### Which of the crystals that contain niobium has the wanted density

One candidate at a time, LDA calculations in VASP give the density of 11 crystals that contain niobium until one reaches 6.570 g/cm³, within 0.080 g/cm³.

Known in advance, the mean atomic mass of each candidate is listed below:

| candidate | structure | mean atomic mass (u) |
|---|---|---|
| Hf2TiNb3N6 | P3m1 | 64.0 |
| Nb4WCN4 | P3m1 | 62.4 |
| TaNbC2 | P-3m1 | 74.5 |
| NbMo | CsCl type | 94.4 |
| NbRu | CsCl type | 97.0 |
| TiNbCo4 | F-43m | 62.8 |
| NbCrMo2N4 | P-3m1 | 49.1 |
| Hf2NbIrO8 | Cmm2 | 64.2 |
| NbMo2 | I4/mmm | 94.9 |
| ZrNbO4 | P-4m2 | 41.4 |
| NbW3O8 | C222 | 64.4 |

For crystals that contain niobium, a higher mean atomic mass has mostly come with a higher density in earlier results, and the choice uses this.

To begin, NbRu was calculated. It gives 10.592 g/cm³. Too high. A crystal with a lower mean atomic mass comes next: ZrNbO4, at 41.4 u. It gives 6.596 g/cm³. That matches 6.570 g/cm³ within the tolerance, so this is the crystal.